Which of the crystals of space group R-3m meets a target minimum direct gap?

The aim is to identify, from 14 crystals of space group R-3m, a crystal whose minimum direct gap equals 5.97 eV with a tolerance of 0.20 eV. Candidates are calculated one after another with HSE06 in VASP 6.6.1. All structures had been optimised with PBEsol before the present calculations.

For each candidate, the mean atomic mass is available in advance and is shown below.

| candidate | mean atomic mass (u) |
|---|---|
| SnPbTe2 | 145.28 |
| Ba2PCl | 85.27 |
| ScGaN2 | 35.67 |
| YSc2InN4 | 43.71 |
| Y2ScGaN4 | 43.56 |
| Bi4Te2Se | 167.16 |
| CaPbS2 | 77.85 |
| BaPbF6 | 57.31 |
| SiGe5N8 | 35.95 |
| Ba2PI | 108.13 |
| Ba2PBr | 96.38 |
| LaOF | 57.97 |
| NaLaS2 | 56.51 |
| KScO2 | 29.01 |

For crystals of space group R-3m, earlier data suggest that the minimum direct gap is mostly smaller where the mean atomic mass is higher, which is used to direct the search.

Y2ScGaN4 is calculated first and gives 2.47 eV.

As this falls short of the target, a crystal with a lower mean atomic mass is chosen next: KScO2, with 29.01 u, which gives 5.90 eV.

This crystal thus satisfies the target, and the search ends after two runs in total.